# Picking a crystal by its bulk modulus: a look at crystals that contain barium

The search is for one of 13 crystals that contain barium with a bulk modulus of 135 GPa, give or take 5 GPa. Each candidate is calculated in turn with PBEsol in VASP. The formation energy of every candidate is known from previous calculations. Here they are:

| candidate | structure | formation energy (eV/atom) |
|---|---|---|
| Ba2TiSnO6 | P4mm | -2.7712 |
| Ba2TiSnO6 | P4/mmm | -2.7596 |
| BaAuBi | P6_3/mmc | -0.8026 |
| BaCl2 | fluorite | -2.6444 |
| Ba2Bi2Se3O2 | C2/m | -1.5391 |
| Ba2BiPO6 | Fm-3m | -2.2836 |
| Ba4TeS3 | Pm-3m | -1.9843 |
| Ba2Se3S | P1 | -1.4210 |
| Ba2AsCl | R-3m | -1.7300 |
| BaHfS3 | P3m1 | -1.6090 |
| Ba2TiTaO6 | P4/mmm | -3.1416 |
| BaSrBi | I4/mmm | -0.7562 |
| Ba2NbSnO6 | Fm-3m | -2.6140 |

For crystals that contain barium, earlier results show that formation energy and bulk modulus tend to move in opposite directions: a higher formation energy mostly means a lower bulk modulus. We use this to pick the next candidate.

1. We start with Ba2Bi2Se3O2, which comes out at 42 GPa.
2. The value lies below the target. A crystal with a lower formation energy should help, so Ba2TiSnO6 (P4/mmm) (-2.7596 eV/atom) is next, giving 164 GPa.
3. The last two results, joined by a straight line, reach the target at a formation energy of about -2.4695 eV/atom. Among the remaining crystals, Ba2NbSnO6 is nearest with -2.6140 eV/atom, giving 138 GPa.

That settles it: this crystal is the one we were after.